We are looking among 15 sheets that contain selenium for one with an effective electron mass of 0.505 mₑ, to within 0.020 mₑ. Each candidate is calculated separately with PBE+D3(BJ) in VASP 6.6.1. For each candidate, the band gap is known from earlier calculations and is given in the following table.

```
candidate             form  band gap (eV)
WMo2Se2S4     single layer           1.72
Hf2SnSe3S3        2 layers           0.34
Pt2Sn2SeS7    single layer           1.59
Bi4Sb2Te6Se3      2 layers           0.44
Ga2InSe2S         2 layers           1.43
YInSe2S       single layer           1.60
GeSn3Se8      single layer           0.42
W4Se7S            2 layers           1.29
Sb6Te6Se2S        2 layers           0.38
Al2SeS            2 layers           1.72
BiSb5Te6Se3   single layer           0.68
Ga6Te3Se2S    single layer           0.50
Bi2Se3            3 layers           0.39
NbSe2Br2          2 layers           0.95
Mo2SeS3       single layer           1.71
```

To pick candidates we lean on earlier results for sheets that contain selenium: those with a larger band gap mostly have a larger effective electron mass.

We begin with Ga2InSe2S and obtain 0.168 mₑ.

The result is below the target. We move to a larger band gap and pick WMo2Se2S4 (1.72 eV), which gives 0.498 mₑ.

That is within the tolerance, so this is the crystal we were looking for.